## CdCl2 (single layer): biaxial strain in its plane required for a given mean nearest-neighbour distance

Objective: a mean nearest-neighbour distance of 2.653 Å ± 0.001 Å for CdCl2 (single layer), reached by adjusting the biaxial strain in its plane. Method: r2SCAN, run in GPAW. Calculations are restricted to the settings -1, 0, +1 and +2 %.

The first run, at 0 %, gives 2.645 Å.

Status: the value is too low. It is known that stretching a crystal usually moves its atoms apart. Setting +2 % lies on the side this indicates, and its result is 2.661 Å.

A straight line through the last two runs reaches the target at about +1.0 %. The nearest available setting, +1 %, gives 2.653 Å.

This is within tolerance of the target, and the search ends.